Using r2SCAN in the unnamed code, the Young's modulus of 10 crystals of space group R-3 is calculated one candidate at a time until one lies within 6.00 GPa of 204.81 GPa.

The formation energy of each candidate, known from earlier calculations, is listed below.

| candidate | formation energy (eV/atom) |
|---|---|
| PdPt3Se8 | −0.2208 |
| ZnSiO3 | −2.3737 |
| Ba2LaSbO6 | −2.8638 |
| CoPtH6 | 0.1325 |
| Al6Ru | −0.2975 |
| Lu3AlO6 | −3.7142 |
| CoPtCl6 | −0.7141 |
| MgSiO3 | −2.9595 |
| La2MnZnO6 | −2.9017 |
| CaLa2MnO6 | −3.1810 |

For crystals of space group R-3, earlier results indicate that the Young's modulus is mostly lower where the formation energy is higher. The choice of candidates follows this.

1. Starting with CaLa2MnO6, the result is 144.11 GPa.
2. This is too low, so a crystal with a lower formation energy is next: Lu3AlO6, with a formation energy of −3.7142 eV/atom. It gives 209.92 GPa.

This crystal meets the target of 204.81 GPa within the tolerance, and the search stops.